Crystals that contain indium: selection of a crystal with a given band gap

A crystal with a band gap of 2.3 eV, within a tolerance of 0.1 eV, is sought among 14 crystals that contain indium. Calculations are performed one crystal at a time, with PBE in VASP 6.6.1. These calculations start from structures relaxed with a different method, PBEsol.

The candidates and their previously known mean atomic masses are as follows.

| candidate | mean atomic mass (u) |
|---|---|
| InFe3Co4 (Pmmm) | 64.8 |
| Sc2AlInN4 (Pmmm) | 36.0 |
| Al2InN3 (Cmc2_1) | 35.1 |
| AlGa2In3As3P3 (Cm) | 69.0 |
| In2Se3 (P6_1) | 93.3 |
| ScInCu2S4 (I-4) | 51.9 |
| InPN2 (P3m1) | 43.5 |
| Ga2In4Sb5P (P3m1) | 103.2 |
| Al2Ga3InAsN5 (P3) | 43.6 |
| In2SbAs (P3m1) | 106.6 |
| InFeO3 (R32) | 43.7 |
| InNi2AsO6 (R3) | 40.3 |
| AlIn (R-3m) | 70.9 |
| InSbAsN (R3m) | 81.4 |

The choice of candidates is guided by earlier results for crystals that contain indium, in which a higher mean atomic mass mostly goes with a smaller band gap. AlGa2In3As3P3 was calculated first and yielded 0.3 eV. As the last result is too low, Al2InN3, with a lower mean atomic mass (35.1 u), was calculated next and gave 2.3 eV. The result lies within the tolerance, and the crystal is taken as the one that was looked for.